**A crystal with the wanted minimum direct gap among crystals that contain sodium**

The question was which of these 10 crystals that contain sodium has a minimum direct gap of 1.426 eV, give or take 0.200 eV. I ran the candidates one by one with PBEsol in Quantum ESPRESSO. The mean atomic mass is already known for every candidate. Here it is:

```
candidate           mean atomic mass (u)
NaLiB2H8 (Amm2)                     4.97
NaLaGe2O6 (I-42m)                  40.32
NaPCO (R3m)                        20.49
Na2GeO3 (Cmc2_1)                   27.77
NaCu3S2 (C2/m)                     46.29
NaC (I4_1/acd)                     17.50
NaF (P6_3/mmc)                     20.99
RbNaLi2O2 (Pmn2_1)                 25.72
Ba2Na2CS (P-6m2)                   60.79
NaNbN2 (R-3m)                      35.98
```

Earlier results for crystals that contain sodium show that those with a higher mean atomic mass mostly have a smaller minimum direct gap. I used that to pick the next candidate.

First up was Na2GeO3. The result was 3.346 eV.

The value was too high, so the next candidate needed a higher mean atomic mass. NaLaGe2O6 has 40.32 u. Its result was 1.407 eV.

This one fits, so I stopped here.